The question was which of 10 crystals that contain aluminium would give a maximum zone-centre phonon frequency without LO shift of 290 cm⁻¹, with a tolerance of 20 cm⁻¹. Candidates were calculated one after the other with PET-OMAD-S in UPET 0.3.1. For each candidate, the mean nearest-neighbour distance was available from previous calculations. These values are listed here.

```
candidate     structure  mean nearest-neighbour distance (Å)
Al4GaIn2N7         Imm2                                1.934
Al3InAs4          P-43m                                2.486
AlInS3              R-3                                2.426
TiAlCu2            P4mm                                2.528
GaAlAs2             R3m                                2.455
ScAl2Ga4AsN8      I-4m2                                1.942
VAlC2              P3m1                                1.969
SrAl2C2           P-3m1                                2.232
Al3NiIrRu          P4mm                                2.530
AlNi2W          Heusler                                2.533
```

For crystals that contain aluminium, earlier results had shown that the mean nearest-neighbour distance and the maximum zone-centre phonon frequency without LO shift mostly moved in opposite directions, with a larger mean nearest-neighbour distance giving a lower maximum zone-centre phonon frequency without LO shift. We relied on this when choosing. We started with GaAlAs2, which gave 350 cm⁻¹. Since the value was too high, the next candidate had a larger mean nearest-neighbour distance. This was AlNi2W, with a mean nearest-neighbour distance of 2.533 Å, and it gave 303 cm⁻¹. This crystal met the requirement, and no further candidates were checked.